This search varies the biaxial strain in the (010) plane for MgCd5S6 (Cm). The target is a minimum direct gap of 1.100 eV, give or take 0.004 eV. The calculations use LDA in GPAW. Structure relaxation was done separately, with r2SCAN. Runs are possible only at -3.6, -2.4, -1.2 and 0 %.

We start at 0 %. The result is 1.137 eV. The first run sat at the edge of the available settings. Its value came out too high. All remaining candidates lie on one side, and -2.4 % is next. It yields 1.099 eV. The result lies within the tolerance. No further runs are needed.